**Controlling the elastic constant C33 of BeSO4 (I-4) through the biaxial strain in the (001) plane**

To locate the biaxial strain in the (001) plane giving an elastic constant C33 of 97.85 GPa (within 1.00 GPa) for BeSO4 (I-4), a series of PBEsol calculations was run in Quantum ESPRESSO 7.5. The grid of settings comprised -2, -1, 0, +1 and +2 % only.

The initial setting was +1 %, giving 87.52 GPa. Since the value was below the target and one run gave no indication of direction, a second calculation was performed at −1 %, yielding 98.41 GPa. This lay close enough to the target of 97.85 GPa, and the search stopped after two runs. Interpolation between the runs placed exactly 97.85 GPa at about −0.90 %.